Target: a formation energy of -0.488 eV/atom, within 0.100 eV/atom, for one of 10 crystals that contain zirconium. Calculations are done one at a time with LDA in VASP. From previous calculations, the volume per atom of each candidate is listed below.

```
candidate	structure	volume per atom (Å³)
Sr2ZrRuO6	P4/mcc	12.5
Sr2ZrTiO6	P4/mmm	12.7
ZrSi3O8	P2/m	8.9
ZrTiGe2	P-6m2	17.1
Zr3HfO8	C222	13.8
ZrHfGe2O6	P4/mmm	13.2
Zr2Ru2AsP	P-6	15.3
ZrHfSi2O8	I-4m2	10.6
BaNaZrNbO6	F-43m	13.3
Sr2ZrPbO6	P4/mmm	14.2
```

Among crystals that contain zirconium, a larger volume per atom mostly goes with a higher formation energy, according to earlier results. The choice follows this.

First candidate: Zr3HfO8, with a formation energy of -3.844 eV/atom.

To bring the value up, ZrTiGe2 is chosen (volume per atom 17.1 Å³, larger). Result: -0.494 eV/atom.

Close enough to -0.488 eV/atom, so this crystal is the answer. Stopped after two runs.